# Finding a match for a given Debye temperature in crystals of space group P-4m2

Which of these 16 crystals of space group P-4m2 has a Debye temperature of 547.2 K, within 20.0 K? We calculate the Debye temperature one candidate at a time, using r2SCAN in VASP 6.6.1.

The table lists the known mean atomic mass of each candidate.

```
candidate	mean atomic mass (u)
GaInP2	62
Al2SbAs	63
Si3Ge	39
In3AuSb2Te2	130
Gd2O3	72
CsKMgSe2	71
AlBAs2	47
CsKCdSe2	88
MgHgTe2	120
CdHgS2	94
Si3Sn	51
CuInS2	61
MgHgSe2	96
Si7Ge	34
Mg2TeSe	64
GaBSb2	81
```

Guide for the choice: among crystals of space group P-4m2, a higher mean atomic mass has mostly come with a lower Debye temperature in earlier results.

1. First candidate: MgHgSe2. Its Debye temperature is 182.7 K.
2. Too low. We choose Si7Ge, with a lower mean atomic mass of 34 u. It gives 600.4 K.
3. By a straight line through the last two results, the target lies near 42 u in mean atomic mass. Si3Ge is closest at 39 u. It gives 547.0 K.

That matches the target of 547.2 K. This is the crystal sought.